**Looking among crystals of space group P-3m1 for a set formation energy**

Of 12 crystals of space group P-3m1, one is sought whose formation energy is −1.05 eV/atom, within 0.09 eV/atom. Runs use AM05 in SIESTA, one candidate after another. Each candidate has a known volume per atom from earlier calculations. They are as follows.

```
candidate,volume per atom (Å³)
Sc2GaInO6,12.29
Ge3SeS2,20.45
TaMoN2,10.19
Li2AlRhO4,10.87
Mg4ZnCdO6,10.17
AgAu3,16.90
Ga3Pt2,16.40
Li2GaRhO4,11.44
LiCu3Si2,14.01
Ni2Pt,12.19
Li2InRhO4,12.74
AgSn3,24.17
```

In earlier results for crystals of space group P-3m1, the formation energy was mostly higher where the volume per atom was larger. This rule, limited to crystals of space group P-3m1, informs the selection.

First candidate: LiCu3Si2. It gives 0.21 eV/atom. Above the target, so the search moves to a smaller volume per atom. TaMoN2, with 10.19 Å³, gives −1.00 eV/atom. Having found the crystal that meets the target, the search stops after two runs.